This search goes through 8 crystals of space group Pm to find one with a minimum direct gap of 2.62 eV, within 0.05 eV. The minimum direct gap is calculated with WC in FLEUR, one candidate at a time. One detail to keep in mind is that the crystal structures were relaxed with r2SCAN before these calculations were made.

To guide the choice, the table below gives the known mean atomic mass for every candidate.

```
candidate    mean atomic mass (u)
Al2Ga2SbAs3                    67
Zn3CdTe2Se2                    90
Al3GaSb2As2                    68
YAl2GaN4                       34
Zn3HgS4                        66
Al2Ga2SbP3                     51
ZnCd4HgTe6                    123
Al2GaInN4                      37
```

Since earlier results for crystals of space group Pm show that a higher mean atomic mass mostly comes with a smaller minimum direct gap, the mean atomic mass gives us a hint about where to look.

First on the list is Zn3HgS4, which gives a minimum direct gap of 0.99 eV.

That falls short, so the next candidate is YAl2GaN4, with a lower mean atomic mass of 34 u. Its result is 2.64 eV.

That value is close enough to the target of 2.62 eV, and this crystal is the one the search was after. It took two runs.